### Finding the pressure that gives Ag (P6_3/mmc) a chosen volume per atom

We look for the pressure that gives Ag (P6_3/mmc) a volume per atom of 16.672 Å³, within 0.040 Å³, using PBEsol calculations in VASP. The available runs cover 0, 2.5, 5 and 7.5 GPa and nothing in between.

Starting from 5 GPa, the calculation gives 16.042 Å³.

The value so far is too low. Since pressure lowers the volume per atom, the next setting to try is 0 GPa, which gives 16.668 Å³.

This lies close enough to the target to end the search.